The aim was to find the biaxial strain in the (001) plane at which the mean nearest-neighbour distance of TiO (C2/m) reached 2.013 Å, within 0.001 Å. This was determined by calculations with PBEsol in Quantum ESPRESSO. Runs were possible only at the following settings: -1, 0, +1 and +2 %.

The search began at 0 %, where the result was 2.020 Å.

The current value was too high, and because stretching a crystal usually moves its atoms apart, the search turned to the side this implied. At -1 % the result was 2.013 Å. As this was within the tolerance, the search stopped at that point.